### Screening crystals that contain titanium for a target formation energy

I was looking for one among 13 crystals that contain titanium with a formation energy of -3.6626 eV/atom, to within 0.1000 eV/atom. Each candidate was calculated in turn in VASP 6.6.1 using LDA. Values of volume per atom for all candidates were available from earlier calculations, as follows:

```
candidate,structure,volume per atom (Å³)
TiNbRu2,Heusler,14.536
TiMoC,P3m1,12.089
Ca2TiRuO6,P4/mmm,11.071
ZrTiO4,P2_1,10.284
TiW3Si5,Cm,13.882
Ti4CdSnC2,P-6m2,14.193
Ti2SiGe,Cmmm,14.514
La2TiFeO6,P4/mmm,11.082
ZrTiCd2S2O4,I4mm,15.443
TiTaGe2,P4/mmm,15.558
TiSnS4,I-4,23.575
TiRuSi2,P4/mmm,13.088
ScTi6Mo,P-6m2,16.427
```

I relied on a trend seen in earlier results for crystals that contain titanium: a larger volume per atom mostly came with a higher formation energy.

I started with TiNbRu2, which gave -0.4591 eV/atom.

The result was above the target, so the next candidate needed a smaller volume per atom. I chose ZrTiO4 (10.284 Å³), which gave -3.6484 eV/atom.

With this crystal inside the tolerance, the search was complete after two runs.